Which of 12 crystals of space group P3m1 has a Drude plasma energy of 3.4 eV, within 0.1 eV? The Drude plasma energy is calculated for one candidate at a time with PBEsol in VASP 6.6.1. The following table gives the Fermi velocity of the candidates, as obtained in earlier calculations.

| candidate | mean Fermi velocity (×10⁵ m/s) |
|---|---|
| WSiC2 | 4.605 |
| AlCuPt | 6.975 |
| Ni2RhMo | 2.587 |
| AuPdSnBi | 9.138 |
| NiCuRu | 3.079 |
| Cu2AgIr | 4.931 |
| CuAgPdBi | 7.561 |
| ZrHfAsC | 3.029 |
| CoCuSnBi | 4.918 |
| VMoC | 4.699 |
| TaAlN2 | 3.171 |
| AlWN2 | 2.457 |

The choice of candidates is guided by earlier results for crystals of space group P3m1: there, a higher Fermi velocity mostly comes with a higher Drude plasma energy.

1. For the first candidate, Cu2AgIr, the calculation gives 6.8 eV.
2. Because the value is too high, the search turns to AlWN2, which has a lower Fermi velocity (2.457 ×10⁵ m/s). The calculation gives 3.5 eV.

With this result inside the tolerance, the crystal is identified, and the workflow stops after two runs.